The aim is to find, among 9 crystals that contain lanthanum, one whose bulk modulus equals 191.77 GPa within 4.00 GPa. Candidates are calculated one at a time with MACE-MPA-0, using MACE 0.3.16. The following table lists the mean nearest-neighbour distance of the candidates, taken from earlier calculations.

```
candidate  structure  mean nearest-neighbour distance (Å)
La3AlN         Pm-3m                                 2.74
LaGdCuO4        I4mm                                 2.17
LaSm            R-3m                                 3.68
La2LuYO6          Pm                                 2.29
LaCo4Ni         Cmmm                                 2.50
LaGeB12       P4/mmm                                 1.87
La3AlO6           Cm                                 2.10
LaNi4Au        P-6m2                                 2.58
NaLaHf2O6     P4/mmm                                 2.21
```

Earlier results for crystals that contain lanthanum show that those with a larger mean nearest-neighbour distance mostly have a lower bulk modulus. This guides the choice of candidates. As the first candidate, La2LuYO6 has a bulk modulus of 85.71 GPa. This is below the target, so a crystal with a smaller mean nearest-neighbour distance is next: LaGeB12, with 1.87 Å. It gives 189.59 GPa. With a result matching 191.77 GPa, this crystal is the one sought, identified after two runs.